To find the strain along [001] under uniaxial stress that brings the band gap of Mg2SiO4 (spinel) to 5.01 eV (within 0.01 eV), a series of PBEsol calculations was run in GPAW. Only the following settings can be checked: -1, 0, +1 and +2 %.

Run 1 was made at 0 % and gave 4.97 eV. Too low. With only one point the direction is unclear, so +1 % was tried next, giving 4.90 eV. Drawing a straight line through the last two results puts the target near -0.6 %. At -1 %, the nearest setting available, the result is 5.01 eV. The result meets the target (5.01 eV) within tolerance. Search complete.